## Search for a specified density among crystals of space group Pm that contain silicon

This memo describes a search among 10 crystals of space group Pm that contain silicon for one with a density of 6.01 g/cm³, within 0.20 g/cm³. Candidates are calculated one by one with r2SCAN in VASP 6.6.1. Known values of the mean atomic mass for the candidates are as follows.

| candidate | mean atomic mass (u) |
|---|---|
| ZrSi3Ge2C2 | 43.10 |
| PtRuSiGe | 99.22 |
| HfTiNb2Si4 | 65.56 |
| TaNb3Si3Ge | 77.07 |
| HfTi3Si4 | 54.30 |
| HfNi2PtSi4 | 75.41 |
| ZrV3Si2Ge2 | 55.69 |
| W2Si3Ge | 87.43 |
| CoPd3Pt4Si8 | 86.45 |
| Ni3PdRu4Si4 | 66.59 |

Among crystals of space group Pm that contain silicon, a higher mean atomic mass has in earlier results mostly gone with a higher density. The choice of candidates is guided accordingly.

The search begins with HfNi2PtSi4. Its density is calculated as 8.70 g/cm³.

To lower the result, the next crystal has a lower mean atomic mass: HfTi3Si4, at 54.30 u. Its calculation gives 5.88 g/cm³.

The crystal sought has thus been found after two runs.